# A target electron affinity among films that contain gallium

Using GPAW with PBE, the workflow calculates the electron affinity of 13 films that contain gallium one by one until it finds a value of 3.75 eV, within 0.05 eV. A prior relaxation with PBEsol provided the crystal structures on which these calculations are based. The following table gives the band gap of the candidates, taken from calculations made earlier.

```
candidate,crystal structure,film,band gap (eV)
Ga3As2P(10-10),P6_3mc,3.4 Å,1.8
Ga3AsP2(100),Imm2,7.8 Å,1.2
GaAs(11-20),wurtzite,12.0 Å,1.2
AlGa2P2N(100),Imm2,7.2 Å,0.5
GaP(11-20),wurtzite,9.6 Å,1.6
AlGaInAs3(11-20),P3m1,6.2 Å,0.3
Al2GaAs2P(100),Imm2,7.9 Å,1.1
Al2GaP3(010),Imm2,5.8 Å,0.5
Al3GaP4(010),Cm,9.6 Å,1.8
GaInP2(100),Pmn2_1,4.0 Å,2.0
Al2GaInS6(010),Cm,5.5 Å,1.8
GaAlAs2(010),Cm,10.1 Å,0.8
GaAlN2(010),Pmc2_1,5.4 Å,2.4
```

The choice is guided by earlier results for films that contain gallium, where the electron affinity is mostly smaller when the band gap is larger.

The first calculation, for GaInP2(100), yields 3.68 eV. This is too low, so the next candidate should have a smaller band gap. The choice is Ga3As2P(10-10), whose band gap is 1.8 eV, and it gives 3.44 eV. Contrary to the rule of thumb, Ga3As2P(10-10) lands further from the target, so the band gap cannot be the only factor. The search goes on. Since the result lies below the target, a crystal with a smaller band gap is taken next: Ga3AsP2(100), at 1.2 eV, which gives 4.08 eV. Following a straight line through the previous two results, the target should lie at a band gap near 1.5 eV. Of the crystals not yet calculated, GaP(11-20) (1.6 eV) is closest, giving 3.78 eV. The result matches the target of 3.75 eV within the tolerance, so the search stops with this crystal.